Search over strain along [11-20] under uniaxial stress for a wanted transverse strain of ScGaN2 (R-3m)

At which strain along [11-20] under uniaxial stress does the transverse strain of ScGaN2 (R-3m) reach -0.7 % within 0.1 %? Determined by calculations with PBEsol in VASP. Only the settings -3, -1.5, +1.5 and +3 % are available for runs.

Starting at +1.5 %, the result is -0.4 %.

It is known that a crystal that is stretched in one direction usually shrinks across it. With the value too high, this favours +3 %, which gives -0.7 %. The search is complete after two runs, as this result lies within tolerance.